To find which of 12 crystals with the cubic perovskite structure has an electronic permittivity of 6.68 within 0.20, candidates are calculated one at a time with PBE in VASP. Earlier calculations give the band gap of each candidate, as listed below.

| candidate | band gap (eV) |
|---|---|
| HfSnO3 | 1.8 |
| CaSnO3 | 1.4 |
| LaAlO3 | 3.5 |
| CsHgF3 | 0.6 |
| KCdF3 | 3.1 |
| KMgF3 | 7.0 |
| LiTaO3 | 2.3 |
| CsCaF3 | 6.9 |
| KTaO3 | 2.1 |
| CsSrF3 | 6.2 |
| CsMgF3 | 6.7 |
| BaLiF3 | 6.7 |

For crystals with the cubic perovskite structure, earlier results suggest that the electronic permittivity is mostly lower where the band gap is larger. The choice of candidates follows this trend.

1. Starting with HfSnO3, the electronic permittivity comes out at 7.39.
2. Too high, so LiTaO3 is tried next, with a larger band gap of 2.3 eV. Its result is 5.24.
3. A linear estimate places the target at a band gap of about 2.0 eV. The nearest candidate still available is KTaO3, with 2.1 eV, and its result is 5.48.

The search ended without a match. Judging by the results so far and the rule that guided the search, the wanted crystal should have a band gap between 1.8 eV and 2.1 eV, but none of the untried candidates falls in that range. The closest result was that of HfSnO3, at 7.39.